A target volume per atom among crystals that contain sulfur

This section searches 10 crystals that contain sulfur for a volume per atom of 23.13 Å³, with a tolerance of 0.30 Å³. The calculations use rev-vdW-DF2 in VASP and proceed candidate by candidate.

The table below lists the mean atomic masses of the candidates, which are already known.

| candidate | structure | mean atomic mass (u) |
|---|---|---|
| NbMo3S8 | P-6m2 | 53.1 |
| SeS2 | C2 | 47.7 |
| CrSiS3 | R-3 | 35.3 |
| Ge2SeS | Pmn2_1 | 64.1 |
| PbSb2Te2S2 | R3m | 110.0 |
| W3Te5S | Cm | 135.7 |
| HfMoTe2S2 | P3m1 | 99.0 |
| CrSBr | Pmmn | 54.7 |
| NbCrSe2S2 | P3m1 | 61.2 |
| GaIn3Se2S2 | R3m | 79.5 |

Earlier work on crystals that contain sulfur shows a common tendency. Those with the higher mean atomic mass mostly also have the larger volume per atom. The next candidate is chosen with this in mind. We begin with NbCrSe2S2, which gives 18.88 Å³. The next candidate, HfMoTe2S2, has a higher mean atomic mass of 99.0 u, since the last result was too low. It gives 23.30 Å³. This meets the target of 23.13 Å³ within the tolerance. The crystal sought has been found after two runs.